We look for a crystal among 9 crystals that contain indium whose band gap is 2.4 eV, to within 0.1 eV. Each candidate is calculated in turn with B3LYP, using VASP. The geometries were taken from an earlier relaxation with r2SCAN.

Known values of the mean atomic mass for the candidates are collected in this table.

```
candidate         mean atomic mass (u)
Al2In4As3P3 (Cm)                 69.24
CuInS2 (P-4m2)                   60.62
In6SbAsP4 (C222)                 84.12
AlIn2P3 (Imm2)                   58.26
In4TeS3 (P2_1)                   85.38
KInF4 (I-4m2)                    38.32
InAlN2 (P2/m)                    42.45
Sc3Al3In2N8 (Cm)                 34.84
Ga2InBN4 (P3m1)                  40.14
```

Earlier results for crystals that contain indium show that those with a higher mean atomic mass mostly have a smaller band gap. This guides the choice of the next candidate.

We start with In4TeS3, which gives 2.1 eV. Since the value is too low, the next candidate is In6SbAsP4, with a lower mean atomic mass of 84.12 u. Its result is 1.0 eV. This does not follow the rule of thumb: In6SbAsP4 takes the result away from the target. Other factors besides the mean atomic mass play a part, and the search goes on. To bring the value up, we go to a lower mean atomic mass. The candidate Al2In4As3P3, at 69.24 u, gives 1.7 eV. Following a straight line through the last two results, the target should lie near a mean atomic mass of 54.36 u. The closest remaining candidate, AlIn2P3 at 58.26 u, gives 2.4 eV. Since this is within the tolerance of the target, no further crystals need to be examined.